Locating a crystal with a given minimum direct gap among films with (100) faces

Using PBEsol in GPAW, we calculate the minimum direct gap of 10 films with (100) faces one at a time until one comes to 2.4 eV, within 0.1 eV. For reference, the table below lists the mean nearest-neighbour distance of every candidate, taken from earlier calculations.

```
candidate        crystal structure                    film  mean nearest-neighbour distance (Å)
LiGaS2(100)                 Pna2_1                  13.1 Å                               2.2780
Al2GaSb2As(100)               Imm2                   8.5 Å                               2.5193
LiCuS2(100)                   Pnnm                   8.8 Å                               2.2863
TeSe(100)                       C2                  22.3 Å                               2.6135
Al2InAsP2(100)                Imm2                   6.0 Å                               2.3953
SrZnAsF(100)                     –  8 Å, As at the surface                               2.4198
NaGeNO(100)                 Pca2_1                   8.4 Å                               1.8875
LaAgSO(100)                 P4/nmm                   8.1 Å                               2.3790
AlInTl2Se4(100)              I-42m                  12.0 Å                               2.6557
RbTlO(100)                  P4/nmm                   5.1 Å                               2.2855
```

Earlier results for films with (100) faces show that those with a larger mean nearest-neighbour distance mostly have a smaller minimum direct gap. This guides the choice of the next candidate.

The first candidate is AlInTl2Se4(100), with a minimum direct gap of 0.7 eV.

To bring the value up, we pick LiGaS2(100), whose mean nearest-neighbour distance of 2.2780 Å is smaller. This yields 2.4 eV.

That matches 2.4 eV within the tolerance, so this crystal is the one sought, found after two runs.